### Which of the crystals of three elements has the wanted volume per atom

We look for a crystal among 8 crystals of three elements with a volume per atom of 16.0 Å³, to within 0.5 Å³. Each candidate is calculated separately, using r2SCAN in GPAW 26.7.0.

We already have the mean atomic mass for all candidates, as listed here.

```json
[
  {"candidate": "Cu2AgBr3 (Cmcm)", "mean atomic mass (u)": 79.1},
  {"candidate": "Hf5SiN8 (F-43m)", "mean atomic mass (u)": 73.8},
  {"candidate": "TiV3W8 (P-4m2)", "mean atomic mass (u)": 139.3},
  {"candidate": "MgSnBi2 (R3m)", "mean atomic mass (u)": 140.2},
  {"candidate": "B3PN2 (P3m1)", "mean atomic mass (u)": 15.2},
  {"candidate": "ZrSiC2 (P3m1)", "mean atomic mass (u)": 35.8},
  {"candidate": "TiCoSi (half-Heusler)", "mean atomic mass (u)": 45.0},
  {"candidate": "Be2PbP2 (P-3m1)", "mean atomic mass (u)": 57.4}
]
```

The search is guided by a trend seen in earlier results for crystals of three elements. Those with a higher mean atomic mass mostly also have a larger volume per atom. First up is MgSnBi2, with a result of 37.3 Å³. That is too high, so the next candidate has a lower mean atomic mass: ZrSiC2, with 35.8 u. It gives 13.3 Å³. A straight line through the last two results puts the target at a mean atomic mass of about 47.5 u. Of the candidates left, TiCoSi comes nearest (45.0 u), and it gives 14.2 Å³. From a straight line through the last two points, the target should lie near a mean atomic mass of 63.4 u. Among the remaining candidates, Be2PbP2 (57.4 u) is closest, and it yields 17.1 Å³. The search ends here without a match. Judging from the results so far and the rule that guided the search, the crystal we want should have a mean atomic mass between 45.0 u and 57.4 u, but none of the untried candidates falls in that range. The closest result was that of Be2PbP2, at 17.1 Å³.